I go through 14 films with (110) faces one by one, calculating the electron affinity with rSCAN in VASP, until one is within 0.1 eV of 3.4 eV. Before these calculations I had relaxed all crystal structures with r2SCAN.

From earlier calculations I already have the band gap of each candidate:

| candidate | crystal structure | film | band gap (eV) |
|---|---|---|---|
| SiGeO4(110) | C222_1 | 14.9 Å | 4.9 |
| ZnCu2GeSe2S2(110) | Pmn2_1 | 10.0 Å | 1.3 |
| Al4CO4(110) | Cmc2_1 | 9.6 Å | 0.3 |
| InSb(110) | zinc blende | 13.8 Å | 0.8 |
| TiO2(110) | P4_2/mnm | 16.2 Å | 2.0 |
| GaSb(110) | zinc blende | 13.0 Å | 0.6 |
| KCl(110) | rock salt | 11.0 Å | 5.1 |
| Si(110) | Ia-3 | 7.0 Å, H-capped | 1.3 |
| MgSnAs2(110) | I-42d | 10.8 Å | 1.1 |
| MgSe(110) | zinc blende | 12.6 Å | 3.3 |
| BeSe(110) | zinc blende | 14.6 Å | 2.9 |
| CdO(110) | zinc blende | 9.0 Å | 0.7 |
| LaSO(110) | Cmce | 13.4 Å | 2.1 |
| Mg2Ge(110) | antifluorite | 13.5 Å | 0.6 |

I go by a trend from earlier results for films with (110) faces: the ones with a larger band gap mostly have a smaller electron affinity.

First candidate: MgSnAs2(110). Its electron affinity comes out as 4.4 eV.

The result is too high. Next is TiO2(110), with a band gap of 2.0 eV, which is larger. It gives 5.7 eV.

For TiO2(110) the value went the wrong way despite its band gap, so the rule of thumb does not hold every time. The search continues. Since the value is too high, I pick KCl(110), whose band gap is larger at 5.1 eV. Result: 1.0 eV.

Linear estimate: a band gap of about 3.5 eV. Among the remaining crystals MgSe(110) comes closest at 3.3 eV. It gives 3.2 eV.

Drawing a straight line through the last two points, I expect the target near a band gap of 3.1 eV. I take BeSe(110) (2.9 eV) and get 3.4 eV.

This is the crystal I was looking for, and the search ends after five runs.